Biaxial strain in the (001) plane as a control on the maximum zone-centre phonon frequency without LO shift of GaSb (zinc blende)

We want the maximum zone-centre phonon frequency without LO shift of GaSb (zinc blende) at 224 cm⁻¹, within 1 cm⁻¹. Calculations with PBEsol in Quantum ESPRESSO tell us which biaxial strain in the (001) plane achieves this. Here the calculation accepts only a few settings, namely -2, -1, 0, +1 and +2 %.

At +2 %, our first run yields 215 cm⁻¹. Our first choice is the setting at one end of the range, and the result is too low. Only one side is left to search. We continue with +1 %, which gives 217 cm⁻¹.

A straight line through the last two runs reaches the target at about -2.5 %. The nearest available setting is -2 %, which gives 227 cm⁻¹. If we draw a straight line through the last two results, it hits the target near -1.1 %. At -1 %, the nearest setting, we obtain 224 cm⁻¹. That value lies close enough to the target, 224 cm⁻¹, and we stop after four runs.